From 17 crystals that contain nickel, a crystal with a density of 7.64 g/cm³, within 0.20 g/cm³, is to be found. Candidates are calculated singly with WC in SIESTA.

Known values of the mean atomic mass for all candidates are as follows.

| candidate | structure | mean atomic mass (u) |
|---|---|---|
| NiCuSb2 | P-3m1 | 91.4 |
| NiCu | P4/nmm | 61.1 |
| NiCu | R-3m | 61.1 |
| Ni3PtGe4 | Pmc2_1 | 82.7 |
| Ni2SiGe | Pmm2 | 54.5 |
| ZrHfCo2Ni2Si4 | C2/m | 61.7 |
| In4NiAu | P4/mmm | 119.2 |
| Ni3Sb4 | C2/m | 94.7 |
| ZnNi | CsCl type | 62.0 |
| NiPdPt2Ge4 | Pm | 105.7 |
| Ni3Pd3Sn2 | Pm | 91.6 |
| InNi2CuSb | P3m1 | 83.5 |
| NiO | P4_2/mmc | 37.3 |
| InNi2AgSb | P3m1 | 92.4 |
| NiTe | NiAs type | 93.1 |
| Ni2Pd2Si3Ge | Pm | 60.9 |
| CoNiSi2 | Pmn2_1 | 43.4 |

Among crystals that contain nickel, a higher mean atomic mass has mostly been found together with a higher density in earlier calculations, and the search is guided accordingly.

1. First, In4NiAu is calculated. Its density is 9.19 g/cm³.
2. This is too high, so a crystal with a lower mean atomic mass is taken next: InNi2AgSb, with 92.4 u. It gives 9.04 g/cm³.
3. The result is too high. ZnNi, whose mean atomic mass is lower at 62.0 u, follows and gives 8.95 g/cm³.
4. Since the value is too high, NiO is calculated next for its lower mean atomic mass of 37.3 u. The result is 6.48 g/cm³.
5. The linear estimate based on the last two results is a mean atomic mass of 48.9 u. CoNiSi2, with 43.4 u, is the closest candidate left, and 6.15 g/cm³ is obtained.
6. The result for CoNiSi2 moved away from the target, against the rule of thumb, so the mean atomic mass is not all that counts. The search is continued. Since the value is too low, ZrHfCo2Ni2Si4 is calculated next for its higher mean atomic mass of 61.7 u. The result is 7.70 g/cm³.

This crystal is therefore the one that was sought, and the search ends.